The question for Pb3SeS2 (I4/mmm) is this: at which share of Pb replaced by Sn does its lattice parameter a come to 4.158 Å, within 0.006 Å? Calculations with PBEsol in the unnamed plane-wave code will tell us. The calculations, however, can be carried out only at 0, 16.7, 66.7, 83.3 and 100 %, so any answer has to come from among these settings.

The search opens with a run at 16.7 %, which gives 4.206 Å. We are above the target and need a second point to see which way to go. At 83.3 % the calculation gives 4.137 Å. If we draw a straight line through the last two results, it meets the target at roughly 63 %. We therefore run at 66.7 %, the closest setting available, and obtain 4.154 Å. This meets the target of 4.158 Å within the tolerance, which brings the search to an end.